The aim was to find the biaxial strain in the (111) plane at which the volume per atom of CdTe (zinc blende) reached 34.8 Å³, within 0.1 Å³. Calculations with r2SCAN in VASP were used to answer this. The workflow allowed runs at -2, -1, 0, +1 and +2 % and at no other settings.

At 0 %, the first run gave 35.3 Å³. Because stretching a crystal usually gives it more volume, a result that was too high indicated which side to search next. The workflow ran -2 % and obtained 34.4 Å³. A linear estimate from the last two runs put the target at about -1.1 %, so the next run was made at the nearest available setting, -1 %. It gave 34.8 Å³. The result lay close enough to the target of 34.8 Å³, so the search stopped here.